## Reaching a set film height in TiClO (single layer) by changing the biaxial strain in its plane

Target: a film height of 4.83 Å for TiClO (single layer), with a tolerance of 0.01 Å. We vary the biaxial strain in its plane and calculate each case with LDA in CP2K. Any run has to use one of -2.4, -1.2, 0, +1.2 and +2.4 %. Settings in between are not available.

We start at 0 % and get 4.89 Å.

Too high, and with a single point the direction is unclear. A second run at -2.4 % gives 5.02 Å.

A straight line through the last two runs reaches the target at about +1.1 %. The nearest available setting is +1.2 %, and it gives 4.83 Å.

That is within the tolerance, so the search stops here.